The question is which strain along [100] under uniaxial stress gives VW3MoC4N (Cm) a density of 12.560 g/cm³, within 0.006 g/cm³. It is answered by calculations with MACE-MPA-0, carried out in MACE 0.3.16. Calculations are available only at the following settings: 0, +0.75, +1.5 and +2.25 %.

A first calculation at 0 % gives 12.595 g/cm³.

As the result to date is too high, and because stretching a crystal usually lowers its density, the search moves to +0.75 %. This gives 12.559 g/cm³.

That is close enough to 12.560 g/cm³, and no further runs are made. In total two runs were needed.